The formation energy of crystals that contain tungsten: selection of a crystal with the wanted value

The formation energy is calculated with r2SCAN in VASP for one candidate at a time, until one of 12 crystals that contain tungsten gives -0.3313 eV/atom within 0.0600 eV/atom.

From previous calculations, the mean nearest-neighbour distance is available for each candidate. These values are given below.

| candidate | structure | mean nearest-neighbour distance (Å) |
|---|---|---|
| Pt2WMo | Pmm2 | 2.74 |
| TiTaAl5W | P4/mmm | 2.77 |
| AlW7 | Cmmm | 2.72 |
| W2MoSn6 | C222 | 2.90 |
| TiWO5 | Pm | 1.86 |
| TiWSi2 | Pmm2 | 2.60 |
| TaAgW2 | Cmm2 | 2.74 |
| ZrV2W3Si3 | Amm2 | 2.52 |
| WMo | CsCl type | 2.73 |
| Zr2HfW3N6 | P3 | 2.10 |
| TaW2MoN4 | P-3m1 | 2.19 |
| TiCu6W | Pmm2 | 2.53 |

Earlier results for crystals that contain tungsten show that those with a larger mean nearest-neighbour distance mostly have a higher formation energy. This is used to guide the choice of candidates.

For Zr2HfW3N6, the first candidate, the formation energy comes out as -1.1789 eV/atom. The result is too low. TiCu6W, whose mean nearest-neighbour distance is larger at 2.53 Å, follows and gives 0.1519 eV/atom. This is too high, so a crystal with a smaller mean nearest-neighbour distance is taken next: TaW2MoN4, with 2.19 Å. It gives -0.5252 eV/atom. This is too low, so a crystal with a larger mean nearest-neighbour distance is taken next: ZrV2W3Si3, with 2.52 Å. It gives -0.3363 eV/atom. With four runs made in total, this crystal is identified as the one sought.